The search covers 13 crystals that contain scandium. Formation energy is calculated successively with PBEsol in the unnamed plane-wave code until a value within 0.100 eV/atom of -1.323 eV/atom is found. The mean nearest-neighbour distance of each candidate is known from earlier calculations:

```
candidate	structure	mean nearest-neighbour distance (Å)
ScSi	Cmcm	2.5825
LaScO3	R-3c	2.1319
YScGaN3	P3m1	2.2373
ThSc3	Cu3Au type	3.2933
ScGaO3	Cm	1.9204
Sc2In2As3N	I4/mmm	2.4632
Y2Sc5GaN8	P4/mmm	2.2132
Sc2O	I4_1/amd	2.1807
ScBO3	R-3c	1.5290
Sc3AlGaInN6	Cm	2.1512
Sc2SnTe	I-42d	2.8026
ThSc3As4	Pm-3m	2.8095
Y6ScAlN8	C2/m	2.3375
```

Earlier results for crystals that contain scandium show that those with a larger mean nearest-neighbour distance mostly have a higher formation energy. This guides the choice of candidates.

The first candidate is ScGaO3. Its formation energy is -2.691 eV/atom.

Too low. Next candidate with a larger mean nearest-neighbour distance: Sc2In2As3N (2.4632 Å), result -0.542 eV/atom.

A straight line through the last two results puts the target at a mean nearest-neighbour distance of about 2.2659 Å. Of the candidates left, YScGaN3 comes nearest, at 2.2373 Å, and it gives -1.272 eV/atom.

This is the crystal being searched for, and the search ends.